## Searching crystals that contain ruthenium for a wanted density

The search runs over 11 crystals that contain ruthenium. The target density is 8.232 g/cm³, within 0.300 g/cm³. One candidate at a time gets a PBE calculation in VASP.

For each candidate, the mean atomic mass is already known. Here it is:

| candidate | structure | mean atomic mass (u) |
|---|---|---|
| TaRuO4 | Cmmm | 58 |
| Ru3Os | Imm2 | 123 |
| NbRu3 | Cu3Au type | 99 |
| CoNi2Ru | C2/m | 69 |
| ZrRu2N3 | P-3m1 | 56 |
| IrRu3 | P-6m2 | 124 |
| Ti2NbRu3 | P4/mmm | 82 |
| NiPtRu2Ge4 | Pm | 93 |
| TaRu3O8 | Cmmm | 51 |
| TaRuGe | P4/nmm | 118 |
| Ba2RuPbO6 | C2/m | 68 |

Here is a rule of thumb for crystals that contain ruthenium. When the mean atomic mass is higher, the density is mostly higher, too. Earlier results support this, and we use it to choose.

Take Ti2NbRu3 first. It gives 9.040 g/cm³. Above target. We go to CoNi2Ru, with its lower mean atomic mass of 69 u, and get 9.848 g/cm³. With CoNi2Ru, we got further from the target. The rule of thumb did not hold here. The mean atomic mass clearly is not the whole story. Since the value exceeded the target, TaRu3O8, with a lower mean atomic mass of 51 u, was calculated next, yielding 7.667 g/cm³. Draw a straight line through the last two results. It puts the target at a mean atomic mass of about 56 u. Of the crystals left, ZrRu2N3 comes nearest, at 56 u. It gives 8.305 g/cm³. That result falls inside the tolerance. The search ends here with this crystal, after four runs.